Search over biaxial strain in the (0001) plane for TiTaN2 (P-6): the volume per atom should come to 10.81 Å³ within 0.03 Å³. Calculations: PBEsol, VASP. The available settings are -1.5, -0.75, 0, +0.75 and +1.5 %, and no runs can be made at other values.

Run 1 at 0 % yields 10.70 Å³. So far the result is too low. Because stretching a crystal usually gives it more volume, the search moves to +0.75 %. The result there is 10.83 Å³. That is near enough to 10.81 Å³, so the search ends after two runs. Between the runs, an interpolation puts exactly 10.81 Å³ at about +0.635 %.